This search determined the pressure at which the mean nearest-neighbour distance of GeTe (R3m) equalled 2.804 Å within 0.001 Å, using r2SCAN in VASP. The available settings were limited to 0, 1, 2, 3 and 4 GPa, and no runs were made at other values.

The search began at 0 GPa, where the calculation gave 2.816 Å.

2 GPa was tried next and gave 2.804 Å. It had been chosen because the value was too high and because pressure usually brings the atoms closer together. The result lay within the tolerance around the target of 2.804 Å, so no further run was made.